Among 11 crystals that contain hafnium, I searched for one whose formation energy is -1.7785 eV/atom to within 0.0400 eV/atom. Each candidate was calculated separately with r2SCAN+SOC in the unnamed plane-wave code. I list the candidates with their mean atomic mass, which was available before the search.

| candidate | structure | mean atomic mass (u) |
|---|---|---|
| Hf5Se4 | I4/m | 134.26 |
| Hf2AlC | R-3m | 98.99 |
| HfTi4N4 | I4/m | 47.33 |
| Hf2Ag | I4/mmm | 154.95 |
| HfIn3N4 | Pm-3m | 72.37 |
| Hf3AlC2 | P6_3/mmc | 97.75 |
| Hf2In5 | P4/mbm | 133.01 |
| HfTa2NbN4 | Pmm2 | 86.17 |
| ZrHf2N | Cmmm | 115.55 |
| Hf3TaC4 | Pm-3m | 95.56 |
| Hf3InN4 | Pm-3m | 88.29 |

I guide the choice by a trend seen in earlier results for crystals that contain hafnium: those with a higher mean atomic mass mostly have a higher formation energy.

I began with Hf3AlC2, whose formation energy I calculated as -0.9378 eV/atom.

To bring the value down, I picked HfTi4N4, with a lower mean atomic mass (47.33 u), and got -1.7716 eV/atom.

This crystal is the one I was looking for.